## Adjusting pressure to reach a target volume per atom for Mo (bcc)

The aim here is to find the pressure for which Mo (bcc) has a volume per atom of 15.58 Å³, to within 0.01 Å³. Calculations were carried out with GPAW at the r2SCAN level. Runs are available at 0, 1.5, 3 and 4.5 GPa and at no other settings.

Starting at 0 GPa, we obtain 15.67 Å³. The value obtained so far is too high. Since pressure lowers the volume per atom, the next run was made at 3 GPa, which gives 15.50 Å³.

A linear estimate based on the last two points places the target near 1.6 GPa. We therefore ran at 1.5 GPa, the closest setting available, and obtained 15.58 Å³. With the target of 15.58 Å³ now matched within the tolerance, the search ends after three runs.